### Matching a target maximum zone-centre phonon frequency without LO shift within a set of crystals that contain tantalum

Using PBE in Quantum ESPRESSO, we work through 13 crystals that contain tantalum, one at a time, in search of a maximum zone-centre phonon frequency without LO shift of 489 cm⁻¹ within 20 cm⁻¹.

The following table shows the mean nearest-neighbour distance of each candidate, taken from earlier calculations.

| candidate | mean nearest-neighbour distance (Å) |
|---|---|
| TaNb (CsCl type) | 2.8712 |
| SrLaTaZnO6 (F-43m) | 2.1600 |
| Ta2S5 (C2/m) | 2.3084 |
| Ba2YTaO6 (Fm-3m) | 2.2313 |
| TaNbP2 (Imm2) | 2.5386 |
| TaCu3Te4 (P-43m) | 2.6321 |
| TiTaCo2 (P4/mmm) | 2.5550 |
| HfTaC2 (P4/mmm) | 2.2703 |
| YTaO4 (I4_1/amd) | 1.9327 |
| TaFeSb (half-Heusler) | 2.5779 |
| ScTaO4 (Cmmm) | 2.0071 |
| TaB (rock salt) | 2.2977 |
| LuTaO4 (P-4m2) | 2.0616 |

For crystals that contain tantalum, earlier results link a larger mean nearest-neighbour distance to a mostly lower maximum zone-centre phonon frequency without LO shift, and the search relies on this link.

Our first calculation, for Ba2YTaO6, gives a maximum zone-centre phonon frequency without LO shift of 787 cm⁻¹. This is too high, so we turn to a crystal with a larger mean nearest-neighbour distance: TiTaCo2, with 2.5550 Å, which gives 273 cm⁻¹. A straight line through the last two results puts the target at a mean nearest-neighbour distance of about 2.4190 Å. Of the remaining candidates, Ta2S5 comes closest, with 2.3084 Å, and gives 490 cm⁻¹. This crystal is the one the search looks for, so it ends here.